## Finding the pressure that gives Na6AsPO8 (P23) a chosen band gap

Using HSE06@PBE in GPAW, we look for the pressure that brings the band gap of Na6AsPO8 (P23) to 5.450 eV, within 0.030 eV. The calculations start from crystal structures that r2SCAN has already relaxed. Runs are available at 0, 2.5, 5 and 7.5 GPa and at no other setting, so the answer must be one of these.

At 0 GPa, our first run yields 5.259 eV.

Our first choice is the setting at one end of the range, and the result is too low. Only one side is left to search. We continue with 5 GPa, which gives 5.616 eV.

The last two runs, joined by a straight line, put the target at about 2.7 GPa. We take 2.5 GPa as the nearest setting and find 5.461 eV.

With this value inside the tolerance, the search is complete after three runs.